A crystal with a formation energy of -2.0216 eV/atom (tolerance 0.0900 eV/atom) is sought among 10 crystals that contain barium. Each candidate is calculated in turn, using MACE-MPA-0 in MACE 0.3.16.

The table below lists the volume per atom for each candidate, as obtained in earlier calculations.

```
candidate      structure  volume per atom (Å³)
BaPd2As2          I4/mmm                 21.66
Ba8Bi2AsP           Amm2                 41.51
BaSrSb4O12          P2/m                 15.74
Ba2LaAg3O7          Pmmm                 16.40
Ba4Zr2HfTiO12     I4/mmm                 14.71
BaCaAl7Ga             P2                 22.42
Ba2CaGe4PbO12     I4/mmm                 12.03
Ba3Zr2SnO9         P-3m1                 15.14
Ba3BAsO3        P6_3/mmc                 23.16
Ba2LaSbO6           C2/m                 16.61
```

Among crystals that contain barium, earlier results indicate that a larger volume per atom mostly goes with a higher formation energy. The choice of candidates was guided by this. Ba8Bi2AsP is calculated first: -0.7545 eV/atom. To bring the value down, BaCaAl7Ga is calculated (volume per atom 22.42 Å³, smaller): -0.2259 eV/atom. Departure from the rule of thumb at BaCaAl7Ga: the result moved away from the target. More than the volume per atom is involved. The search is continued. Since the result is too high, Ba2CaGe4PbO12 follows, its volume per atom being smaller at 12.03 Å³. It gives -2.0368 eV/atom. This matches the target within the tolerance, and the search ends with this crystal.